Calculations with PET-OMAD-S in UPET are used to find the biaxial strain in the (11-20) plane at which the strain normal to the plane of MgZnO2 (R-3m) comes to 1.1 %, within 0.1 %. Runs are possible at -1.5, -0.75, +0.75 and +1.5 %, and not at any setting in between.

The result of the first run, at +0.75 %, is −0.5 %. Here the value is too low, and a crystal that is stretched in a plane usually gets thinner across it. This points to −1.5 % as the next setting, which yields 1.1 %. This is close enough to the target to fall within the tolerance, and the search finishes with two runs.